### Finding the biaxial strain in the (0001) plane that gives SiC (wurtzite) a chosen mean nearest-neighbour distance

This search uses LAK in VASP to find the biaxial strain in the (0001) plane at which SiC (wurtzite) reaches a mean nearest-neighbour distance of 1.8763 Å within 0.0020 Å. Keep in mind that the search is limited to the settings -1.5, -0.75, 0, +0.75 and +1.5 %, because runs can only be carried out at these.

The first run, at +0.75 %, gives 1.8982 Å. The result so far is too high. Since stretching a crystal usually moves its atoms apart, the next setting should lie on the side that corrects this, so we ran 0 %, which gave 1.8869 Å. A linear estimate from the last two runs puts the target at roughly -0.70 %. The nearest setting available is -0.75 %, and the run there yields 1.8759 Å. That is close enough to the target of 1.8763 Å, and no further runs were needed. In total the search took three runs.